The task is to determine the biaxial strain in the (001) plane that brings the mean nearest-neighbour distance of YBiSbBrO4 (I4/mmm) to 2.3591 Å, allowing a deviation of 0.0010 Å. Each run is a PET-OMat-S calculation in UPET. Consider only -0.75, 0, +0.75 and +1.5 %, since runs at any other setting are not possible here.

We begin at 0 % and obtain 2.3515 Å. The value so far is too low. Since stretching a crystal usually moves its atoms apart, the next setting is +1.5 %. It gives 2.3672 Å. A straight line through the last two runs reaches the target at about +0.73 %. The nearest available setting is +0.75 %, which gives 2.3594 Å. This lies within the tolerance, and the search ends.

All runs are tabulated below in the order performed.

```
strain (%),mean nearest-neighbour distance (Å)
0,2.3515
1.5,2.3672
0.75,2.3594
```